Which of the crystals that contain tungsten has the wanted formation energy

Among 13 crystals that contain tungsten, one with a formation energy of -0.238 eV/atom is sought, within 0.020 eV/atom. The formation energy comes from PET-MAD-S 1.6 runs in UPET, one candidate after the other. Known mean atomic mass of the candidates:

| candidate | mean atomic mass (u) |
|---|---|
| NbWC (R3m) | 96.3 |
| W3Mo3B2P2 (Amm2) | 92.3 |
| Zr3W3Sb2 (R32) | 133.6 |
| TaWC2 (P3m1) | 97.2 |
| WMoSi4 (P4/nmm) | 65.4 |
| W2Mo2Si5Ge3 (Pm) | 76.5 |
| TiNb5W2C4 (Pm) | 77.3 |
| Ti2WMoSi4 (Pmm2) | 61.0 |
| TaW2Mo2 (Cm) | 148.1 |
| TaW (Cmm2) | 182.4 |
| V3W2MoSi3 (I4mm) | 77.9 |
| Nb3WC4 (Pm-3m) | 63.8 |
| AlWBi (I4mm) | 139.9 |

In earlier results for crystals that contain tungsten, mean atomic mass and formation energy mostly rise together. A candidate with a higher mean atomic mass is therefore expected to have a higher formation energy. For Ti2WMoSi4, the first candidate, the formation energy comes out as -0.297 eV/atom. That is too low, so the next candidate has a higher mean atomic mass: WMoSi4, at 65.4 u. It gives -0.390 eV/atom. The result of WMoSi4 is further from the target, not closer. So more than the mean atomic mass is at work. The search goes on. Since the value is too low, W3Mo3B2P2 is tried next for its higher mean atomic mass of 92.3 u. It gives -0.229 eV/atom. A match. Search finished after three runs.